Which of 13 crystals of space group R-3m that contain nitrogen has a band gap of 1.42 eV, within 0.10 eV, was determined by calculating the band gap of the candidates one by one with LDA in SIESTA. The structures used here were obtained from a preceding relaxation with PBEsol.

The candidates are listed below together with their known mean atomic mass.

| candidate | mean atomic mass (u) |
|---|---|
| YSc2Al2N5 | 30.3 |
| Hf2AlN | 99.5 |
| GaIn4N5 | 59.9 |
| GaAl3N4 | 25.8 |
| ScAl2InN4 | 33.7 |
| HfTaNb2N4 | 75.2 |
| Si3Ge3N8 | 29.6 |
| Y3AlN4 | 43.7 |
| Sc4GaN5 | 32.0 |
| YSc2In2N5 | 47.8 |
| InAlN2 | 42.5 |
| ScInN2 | 46.9 |
| YSc2Ga2N5 | 38.8 |

Among crystals of space group R-3m that contain nitrogen, a higher mean atomic mass has been found in earlier results to go mostly with a smaller band gap, and the selection was guided accordingly.

Initially, Hf2AlN was calculated, and its band gap was found to be 0.00 eV.

As the value was too low, HfTaNb2N4 was taken next because of its lower mean atomic mass of 75.2 u. A value of 0.00 eV was obtained.

This result is too low, so a crystal with a lower mean atomic mass was chosen next: Y3AlN4, whose mean atomic mass is 43.7 u. It gave 0.23 eV.

A crystal with a lower mean atomic mass was required, since the result was too low. For GaAl3N4, with 25.8 u, the calculation yielded 2.90 eV.

According to a linear estimate, the target corresponded to a mean atomic mass of about 35.7 u. The next candidate was ScAl2InN4 (33.7 u), which gave 1.38 eV.

Agreement within the tolerance was thereby obtained, and the search among the crystals was ended after five runs.